Objective: find the share of Ga replaced by B at which the lattice parameter a of GaN (zinc blende) reaches 3.898 Å within 0.050 Å. Each run is a PBEsol+D3 calculation in GPAW. Runs are available only at the following settings: 0, 25, 75 and 100 %.

At 100 %, the calculated value is 3.597 Å. The initial run, at the outermost available setting, gave a value that is too low. One side of the range is left. 75 % is tried next and yields 3.863 Å. This is within the tolerance, and the search ends.